Choosing the biaxial strain in the (001) plane that gives LaSb (rock salt) a target in-plane stress

For LaSb (rock salt), we look for the biaxial strain in the (001) plane at which the in-plane stress comes to 1.45 GPa, allowing a deviation of 0.30 GPa. Each run uses PBEsol in GPAW. Calculations are available only at the following settings: -2, -1, +1 and +2 %.

To start, we try +2 %, which gives 2.75 GPa.

Physics tells us that more stretching needs more tensile stress. With the current value too high, the search moves to +1 %, which gives 1.47 GPa. Here the result meets the target within the tolerance, and the search is complete after two runs.